## Adjusting strain along [1-100] under uniaxial stress to set the band gap of BN (P6_3/mmc)

The question was at which strain along [1-100] under uniaxial stress the band gap of BN (P6_3/mmc) reached 3.52 eV, within 0.01 eV. It was answered with rev-vdW-DF2 calculations in CP2K 2026.2. Runs were available for -1.6, -0.8, 0, +0.8 and +1.6 %, and only for these.

Starting at +0.8 %, the calculation returned 3.47 eV. A second run was made at 0 %, because the value was too low and one run did not show the direction. This run gave 3.50 eV.

The straight line through the last two points crossed the target at about −0.53 %. At −0.8 %, the nearest setting, the result was 3.52 eV. Since this met the target within the tolerance, the search was complete after three runs.